Target: a volume per atom of 23.385 Å³ for Al4GaAs4P (R3m), within 0.070 Å³. To get there, the biaxial strain in the (0001) plane is changed and each run is calculated in the unnamed code with PBE. The available settings are -2, -1, 0, +1 and +2 %, and no others can be run.

Beginning with 0 %, the value comes out at 22.984 Å³. Stretching a crystal usually gives it more volume. With the value too low, that points to +1 % as the next setting. Result: 23.336 Å³. That is within the tolerance of the target, so the search stops here.